This section seeks the shear strain ε_xy that brings the shortest interatomic distance of Mo (bcc) to 2.668 Å within 0.002 Å, using a series of LDA calculations in the unnamed code. The set of settings at which calculations were possible is limited to 0, +0.29, +0.57, +0.86, +1.14, +1.43, +1.71 and +2 %.

The search begins at 0 %, where the value obtained is 2.695 Å. A value that is too high at an extreme setting leaves only one direction open. Accordingly, +0.86 % was examined next, and it gave 2.679 Å.

A straight line through the last two results reaches the target at about +1.45 %. The nearest available setting is +1.43 %, which gives 2.669 Å. Since this agrees with the target of 2.668 Å to within the tolerance, the search concludes after three runs.

The runs described above are collected in the following table, in the order in which they were carried out.

| strain (%) | shortest distance (Å) |
|---|---|
| 0 | 2.695 |
| 0.86 | 2.679 |
| 1.43 | 2.669 |